The target is a mean nearest-neighbour distance of 2.5176 Å for WMoSe4 (single layer), with a tolerance of 0.0008 Å, and the setting to be varied is the strain along the line at right angles to a shortest lattice vector under uniaxial stress. The calculations are done with Stillinger-Weber in LAMMPS. For this question, the available settings are 0, +1.2, +2.4 and +3.6 %. Runs at any setting in between cannot be made.

The initial run is made at +2.4 % and gives 2.5285 Å. So far the value is too high. Since stretching a crystal usually moves its atoms apart, the next setting should lie on the side that corrects this, and +1.2 % was chosen. It gave 2.5238 Å. The last two runs define a straight line that crosses the target at about -0.4 %. Of the available settings, 0 % is closest, and it yields 2.5171 Å. This is close enough to the target to end the search, which took three runs in total.

The runs discussed so far are summarised in the table below, which keeps the order in which they were performed.

| strain (%) | mean nearest-neighbour distance (Å) |
|---|---|
| 2.4 | 2.5285 |
| 1.2 | 2.5238 |
| 0 | 2.5171 |